The question addressed here is which biaxial strain in the (0001) plane gives Sb8Se9 (R-3m) a volume per atom of 27.95 Å³, with a tolerance of 0.03 Å³. The answer is obtained from r2SCAN+D3(BJ) calculations in VASP 6.6.1. The set of admissible settings is restricted to -1, 0, +1 and +2 %.

Starting at 0 %, the value obtained is 27.58 Å³.
At this stage the result is too low. It is known that stretching a crystal usually gives it more volume. The search therefore moves to +1 %, where the calculated value is 27.75 Å³.
Fitting a straight line to the two most recent runs gives an estimate of about +2.2 %. The nearest setting that can be used is +2 %, where the result is 27.94 Å³.
This value agrees with the target of 27.95 Å³ within the tolerance, so no further run is required.